**Determination of the biaxial strain in the (0001) plane at which Al4Se3S (P3m1) attains a target band gap**

It was to be determined at which biaxial strain in the (0001) plane the band gap of Al4Se3S (P3m1) comes to 1.46 eV within 0.01 eV. Calculations were performed with GPAW at the r2SCAN+D3(BJ) level. Calculations can be performed only at the following settings: 0, +0.8, +1.6 and +2.4 %.

The search was started at 0 %. The result was 1.51 eV. A value above the target was obtained in the first run, which used a setting at one end of the range. The search is therefore continued on the one remaining side, with +0.8 %. The result is 1.46 eV. The search was concluded at +0.8 %, where 1.46 eV meets the target of 1.46 eV. Altogether, two runs were needed.